## Screening crystals of space group Pnma that contain carbon by minimum direct gap

This search covers 8 crystals of space group Pnma that contain carbon. The target is a minimum direct gap of 4.3 eV, within 0.2 eV. We run HSE06+D3 in VASP for one candidate at a time.

We already know the mean atomic mass of all candidates. The table gives it.

| candidate | mean atomic mass (u) |
|---|---|
| SeC | 45.5 |
| Te2C | 89.1 |
| CO | 14.0 |
| H4SeCN2 | 15.4 |
| TeH4CN2 | 21.5 |
| H4CN2O | 7.5 |
| H4CSN2 | 9.5 |
| CO2 | 14.7 |

Earlier results for crystals of space group Pnma that contain carbon show a pattern. Those with a higher mean atomic mass mostly have a smaller minimum direct gap. This guides our choice.

The search begins with H4CSN2, which gives 4.7 eV. The result is too high, so we go to a higher mean atomic mass. The next candidate is CO2 (mean atomic mass 14.7 u). We get 8.4 eV. Against the rule of thumb, CO2 moves us away from the target. The mean atomic mass is clearly not all that counts. The search continues. Being too high, this result points to a crystal with a higher mean atomic mass. The choice falls on SeC (45.5 u), which yields 4.2 eV. The search ends here, after three runs. This is the crystal we looked for.